# Finding the biaxial strain in the (0001) plane that gives LiTa2AgO6 (R3) a target mean nearest-neighbour distance

This search looks for the biaxial strain in the (0001) plane at which LiTa2AgO6 (R3) reaches a mean nearest-neighbour distance of 1.994 Å, within 0.001 Å. I ran the calculations with PBEsol in VASP. The available settings are limited to -1.5, -1, -0.5 and 0 %, and I have no runs at any other value.

At 0 %, the first result was 1.998 Å.

The last value was too high. Because stretching a crystal usually moves its atoms apart, I chose -0.5 % for the next run, and it gave 1.994 Å. With 1.994 Å at -0.5 %, the target of 1.994 Å is met after two runs.